The question here: at what biaxial strain in the (001) plane does the effective hole mass of BiBrO (P4/nmm) reach 1.312 mₑ, within 0.010 mₑ? We answer it with LDA calculations in FLEUR MaX-R8.1. Before these calculations, the crystal structures were relaxed with a different method, PBE+D3(BJ). Keep in mind that the runs are limited to 0, +0.8, +1.6 and +2.4 %.

The first run, at 0 %, gives 1.022 mₑ. We started at the edge of the range and landed too low. From here the search can only go one way, so we try +1.6 %. This gives 1.206 mₑ. From a linear estimate, the target should lie near +2.52 %. The closest setting available is +2.4 %, giving 1.314 mₑ. This is within the tolerance, and no further runs are needed.